This section looks for a crystal among 10 crystals that contain bismuth whose minimum optical phonon frequency is 28.6 cm⁻¹, within 1.0 cm⁻¹. Candidates are calculated one after another with PET-OMat-S in UPET.

Earlier calculations give the bulk modulus for every candidate, as listed here.

| candidate | bulk modulus (GPa) |
|---|---|
| BaPtBi (P2_13) | 46.98 |
| SmBiTe (P4/nmm) | 49.67 |
| AlPd6BBi (P-6) | 134.73 |
| InNi2BiSb2 (R3m) | 70.78 |
| Ga2InBi2P (I-4m2) | 39.17 |
| Sn2Bi2Se5 (Cm) | 30.55 |
| Al2InBi3 (P3m1) | 34.91 |
| ScBBi2O6 (R3) | 68.20 |
| InNi3AuBi (P3m1) | 115.73 |
| LiNd2AgBi4 (P-4m2) | 49.04 |

Guided by earlier results for crystals that contain bismuth, the search assumes that a higher bulk modulus mostly means a higher minimum optical phonon frequency. A first calculation for InNi3AuBi yields a minimum optical phonon frequency of 43.1 cm⁻¹. With the result too high, InNi2BiSb2 follows, having a lower bulk modulus of 70.78 GPa. It gives 55.8 cm⁻¹. The result for InNi2BiSb2 moved away from the target, against the rule of thumb, so bulk modulus is not all that counts. The search goes on. Since the value is above the target, a candidate with a lower bulk modulus is chosen: Al2InBi3, at 34.91 GPa. Its result is 21.5 cm⁻¹. Following a straight line through the previous two results, a bulk modulus of about 42.33 GPa should hit the target. The candidate nearest to that is Ga2InBi2P (39.17 GPa), giving 23.9 cm⁻¹. Since the value is below the target, a candidate with a higher bulk modulus is chosen: BaPtBi, at 46.98 GPa. Its result is 28.1 cm⁻¹. This crystal is the one that was looked for, found after five runs.